How the compressive stress along z was adjusted to set the shortest interatomic distance of TiSi2 (Cmcm)

We searched for the compressive stress along z at which TiSi2 (Cmcm) had a shortest interatomic distance of 2.385 Å, allowing a deviation of 0.001 Å. All runs used r2SCAN in the unnamed code. We could only run calculations at -5, -2, 0 and 1 GPa, so we limited the search to these settings.

Our first run was at 0 GPa. It gave 2.380 Å.

That was too low. To learn which way the value changed, we ran a second calculation at −2 GPa, which gave 2.385 Å. Since this was close enough to the target of 2.385 Å, no further runs were needed.